Question: which of 11 crystals that contain arsenic reaches an estimated Vickers hardness of 3.4 GPa, within 0.1 GPa? I compute candidates one by one using MACE-MPA-0 in MACE.

Known bulk moduli from earlier calculations, one per candidate:

| candidate | structure | bulk modulus (GPa) |
|---|---|---|
| AlIn3Sb3As | R3m | 45.62 |
| B6SbAsP4 | C222 | 157.96 |
| AlGa2BAs4 | Cm | 72.73 |
| AlGa4Sb3As2 | Imm2 | 51.11 |
| In4As3P | Pm | 56.07 |
| InBAsP | I2_12_12_1 | 67.40 |
| GaIn3As2N2 | P3m1 | 75.04 |
| Al2In2SbAs3 | Amm2 | 56.77 |
| Ga2In5As7 | R3m | 52.60 |
| In2AsP | R3m | 60.45 |
| Ga7As3P4 | R3m | 75.08 |

Within crystals that contain arsenic, earlier results link a higher bulk modulus to a higher estimated Vickers hardness in most cases. I let this steer the search.

The search begins with B6SbAsP4, with an estimated Vickers hardness of 10.8 GPa. The result is above the target. Next is In4As3P, whose bulk modulus is lower at 56.07 GPa. It gives 3.6 GPa. From a straight line through the two latest results, the target lies near a bulk modulus of 53.24 GPa. Ga2In5As7, with 52.60 GPa, is closest and gives 3.3 GPa. This crystal fits the requirement. Search complete.